Which of 8 crystals with the rock-salt structure has a Fermi velocity of 9.925 ×10⁵ m/s, within 0.100 ×10⁵ m/s? To answer this, we calculate the Fermi velocity of one candidate after another with revPBE in the unnamed code.

For each candidate, the volume per atom has already been calculated. The table gives these values.

```
candidate  volume per atom (Å³)
ZrN                       12.26
HfN                       11.91
TiN                        9.71
CrN                        9.16
InTe                      31.95
SiSn                      22.93
NbN                       10.91
TaN                       10.88
```

For crystals with the rock-salt structure, earlier results indicate that the Fermi velocity is mostly higher where the volume per atom is larger. The choice of candidate is guided accordingly.

1. The search starts at NbN, whose calculated Fermi velocity is 8.501 ×10⁵ m/s.
2. This is too low, so a crystal with a larger volume per atom is taken next: ZrN, with a volume per atom of 12.26 Å³. It gives 9.883 ×10⁵ m/s.

The value is within the tolerance of the target, and this crystal is the one sought.